The question was at which strain along [001] under uniaxial stress the volume per atom of VPtSe2S2 (C2/m) reaches 18.869 Å³, to within 0.007 Å³. I've tried to answer it with PBE+D3(BJ) calculations in the unnamed plane-wave code. I should mention that I'm limited to 0, +1, +2 and +3 %, and runs at any other setting aren't possible.

The first run, at +1 %, gave 18.828 Å³. So far the value had come out too low. As stretching a crystal usually gives it more volume, the sensible next step was +2 %, and that run gave 18.872 Å³. That falls within the tolerance, so no further runs were needed. Interpolating between the runs, exactly 18.869 Å³ would be reached at about +1.93 %.